Target: a mean nearest-neighbour distance of 1.8952 Å (tolerance 0.0060 Å) for SiGe3O8 (P2/m), adjusted through the share of Ge replaced by Zr. Method: PBEsol, VASP. The computed settings are restricted to 0, 33.3, 66.7 and 100 %.

The search starts at 0 %, with a result of 1.8397 Å. An end setting was used first and its value is too low. Only one side is left to search, and 33.3 % comes next, with 1.8730 Å. A linear estimate based on the last two runs gives about 55 %. Of the available settings, 66.7 % is closest. It yields 1.8957 Å. With this result inside the tolerance, the search is complete. It required three runs.